The task is to find, among 10 crystals with the wurtzite structure, a crystal whose maximum zone-centre phonon frequency without LO shift is 130.1 cm⁻¹ within 20.0 cm⁻¹. We use PBE in VASP 6.6.1 and calculate one candidate after the other.

For each candidate, the bulk modulus is known from earlier calculations, as shown in the table.

| candidate | bulk modulus (GPa) |
|---|---|
| WN | 300.7 |
| TaN | 248.2 |
| InAs | 48.3 |
| CuBr | 42.6 |
| BeO | 209.1 |
| AlSb | 49.5 |
| CuI | 39.1 |
| SiSn | 55.7 |
| BeTe | 56.4 |
| CdO | 92.2 |

To choose the next candidate, we use a trend seen in earlier results for crystals with the wurtzite structure: those with a higher bulk modulus mostly have a higher maximum zone-centre phonon frequency without LO shift. The first candidate is CdO, and its maximum zone-centre phonon frequency without LO shift comes out as 422.3 cm⁻¹. That is too high, so the next candidate should have a lower bulk modulus: CuBr, with 42.6 GPa. It gives 163.2 cm⁻¹. The value is too high, so we choose CuI, which has a lower bulk modulus of 39.1 GPa. The calculation gives 136.1 cm⁻¹. That is close enough: CuI gives 136.1 cm⁻¹. The search is finished after three runs.